Which of 12 films with (010) faces reaches an electron affinity of 2.766 eV, within 0.080 eV? To answer this, I computed the electron affinity of one candidate at a time with PBEsol in VASP. Table 1 lists the band gap of each candidate, taken from earlier calculations.

```
candidate         crystal structure    film  band gap (eV)
LaSbO4(010)                    Pbcn   6.5 Å            2.7
Al6As5P(010)                     Cm  18.0 Å            0.9
Hg5Te4Se(010)                    Cm   9.1 Å            0.6
MgGeAs2(010)                 Pna2_1  12.6 Å            1.0
Al2InAs2P(010)                   Cm   8.1 Å            1.2
MgZn2Cd2Te5(010)               Imm2   6.7 Å            1.5
AlGaIn2As3P(010)                 Cm   4.1 Å            1.6
Al4AsP3(010)                     Cm   3.9 Å            2.1
Si2Ge3C(010)                     Cm   7.2 Å            0.2
AlAuS3(010)                      Cc   5.6 Å            1.2
Al2Ga3As5(010)                   Cm   8.1 Å            1.0
CaAl2O4(010)                 P2_1/m   3.8 Å            3.8
```

Among films with (010) faces, a larger band gap has in earlier calculations mostly gone together with a smaller electron affinity, and I relied on this to choose the next candidate.

I started the search with Al6As5P(010), whose electron affinity came out as 4.532 eV. This is too high, so I turned to a crystal with a larger band gap: LaSbO4(010), whose band gap is 2.7 eV. It gave 2.720 eV. This agrees with 2.766 eV within the tolerance, so no further candidates needed to be examined.